Determination of the biaxial strain in the (10-10) plane at which CdCu2SnO4 (P312) attains a prescribed density

For CdCu2SnO4 (P312), the biaxial strain in the (10-10) plane is sought at which the density amounts to 6.165 g/cm³, with a tolerance of 0.009 g/cm³. Calculations with PBEsol in the unnamed code serve to find it. The settings open to calculation are restricted to 0, +1, +2 and +3 %.

A value of 6.340 g/cm³ results from the first run, at 0 %.

The value obtained so far is too high. Since stretching a crystal usually lowers its density, the next run is made at +1 %, which gives 6.283 g/cm³.

A straight line through the last two runs reaches the target at about +3.1 %. The nearest available setting is +3 %, which gives 6.161 g/cm³.

This is within the tolerance, and the search ends.